Calculations with LDA, run in GPAW 26.7.0, can tell us at which share of Ga replaced by Al the band gap of Ga8SbP7 (Cm) comes to 0.44 eV, within a tolerance of 0.03 eV. Before these calculations, each structure was relaxed with another method, PBE. It helps to keep in mind that the calculations cover just 0, 12.5, 62.5, 75 and 100 %, and nothing beyond these settings.

We begin at 100 %, which gives 0.73 eV. The first run already used a setting at one end of the available range, and its result came out too high. That leaves only settings on one side to try, so the next run uses 75 %. It gives 0.50 eV.

The last step went the right way but not far enough, so the next run is at 62.5 %, further on. It gives 0.43 eV. That result lies within the tolerance, and the search ends here, after three runs. An interpolation between the runs suggests that the value would be exactly 0.44 eV at about 64.3 %.